The task is to find the biaxial strain in the (111) plane that brings the density of BaTiO3 (cubic perovskite) to 6.02 g/cm³. A deviation of up to 0.02 g/cm³ is accepted. We use PBE in GPAW. We can compute results at -2, -1, 0, +1 and +2 %, and at no other setting.

The search begins at 0 %, with a result of 5.92 g/cm³.
A value that is too low calls for a change of setting. Since stretching a crystal usually lowers its density, the change went toward -2 %. This gave 6.10 g/cm³.
The last two runs define a straight line. It meets the target near -1.1 %. The nearest setting we can use is -1 %, which gives 6.01 g/cm³.
This is within the tolerance, and the search ends.